# Target electron affinity search in films that contain sodium

Among 12 films that contain sodium, we look for an electron affinity of 3.964 eV, to within 0.080 eV, running HSE06 in VASP for one candidate after another. Geometries come from an earlier relaxation with PBE.

Listed below is the band gap for each candidate, taken from earlier calculations.

| candidate | crystal structure | film | band gap (eV) |
|---|---|---|---|
| NaBiO2(001) | C2/c | 9.6 Å | 2.917 |
| Na6PbO5(100) | I4mm | 11.7 Å | 0.826 |
| Na2Au2TeSe(010) | Amm2 | 9.3 Å | 2.854 |
| Na2S(010) | Pnma | 6.5 Å | 2.681 |
| NaS(10-10) | P-62m | 17.7 Å | 1.502 |
| Na3BrCl2(11-20) | P-6m2 | 8.0 Å | 5.415 |
| NaCr2AgSe4(11-20) | – | 8 Å, Ag at the surface | 0.891 |
| NaAgBrCl(11-20) | R3m | 8.3 Å | 3.770 |
| NaCrSe2(11-20) | – | 8 Å, Na at the surface | 1.094 |
| NaBiTeSe(11-20) | R3m | 8.7 Å | 2.002 |
| NaLuO2(001) | I4_1/amd | 5.0 Å | 4.087 |
| NaCuCl2(11-20) | P3m1 | 8.1 Å | 3.746 |

Guiding the choice is a trend from earlier results for films that contain sodium: those with a larger band gap mostly have a smaller electron affinity.

A first calculation, for NaBiO2(001), returns 2.366 eV. With the value too low, NaCr2AgSe4(11-20) is tried next for its smaller band gap of 0.891 eV. Result: 4.810 eV. Drawing a straight line through the last two points suggests a band gap of roughly 1.592 eV, so NaS(10-10) (1.502 eV) is next. It gives 2.923 eV. From the last two results, a straight line points to a band gap near 1.165 eV. Running NaCrSe2(11-20), at 1.094 eV, gives 3.999 eV. That matches the target of 3.964 eV, so this is the crystal the search was looking for. Total: four runs.